This search looks for the uniaxial strain along z giving Cs2AgBiBr6 (Fm-3m) a volume per atom of 36.80 Å³, with a tolerance of 0.06 Å³. Each run is a PBE calculation in the unnamed plane-wave code. The set-up allows -3, -2.25, -1.5, -0.75 and 0 % only, so any answer has to come from one of these.

A first calculation at 0 % comes out at 37.81 Å³. -1.5 % was chosen next because stretching a crystal usually gives it more volume and the last value was too high. It comes out at 37.25 Å³. The last two runs, joined by a straight line, point to roughly -2.71 %. Running at -3 %, the nearest available, gives 36.68 Å³. Since the results at -3 % and -1.5 % bracket the target, we try -2.25 %, which lies between them, and get 36.96 Å³. Search ends without a match. The target of 36.80 Å³ falls between the results for -3 % and -2.25 %, adjacent settings, and both miss by more than the tolerance. Best available: -3 %, giving 36.68 Å³. Linear interpolation puts the target at roughly -2.68 %.